The search looked for an effective hole mass of 0.41 mₑ, within 0.04 mₑ, among 9 crystals of space group C2/m. Each candidate was calculated in turn in the unnamed code at the r2SCAN level. Below, each candidate is listed with its band gap, taken from earlier calculations.

```
candidate     band gap (eV)
Ca2MgHg3O6              2.7
MgAs2O6                 3.3
Li2AlGaO4               5.7
YSc4N5                  0.4
Ti3Pb2O8                2.0
Zn2Cd2SiGeS8            0.4
Bi4PIO4                 0.7
Al2GaIn3N6              1.9
Cd4PbSe5                0.5
```

For crystals of space group C2/m, earlier results indicated that the effective hole mass was mostly larger where the band gap was larger. This rule guided the search.

MgAs2O6 was calculated first. Its effective hole mass was 2.85 mₑ. The result was too high, so a crystal with a smaller band gap was taken next: YSc4N5, whose band gap is 0.4 eV. It gave 0.36 mₑ. The straight line through the last two points reached the target at a band gap near 0.5 eV. The next candidate was therefore Cd4PbSe5, whose band gap is 0.5 eV. It gave 0.41 mₑ. The crystal therefore met the requirement, and the search stopped here.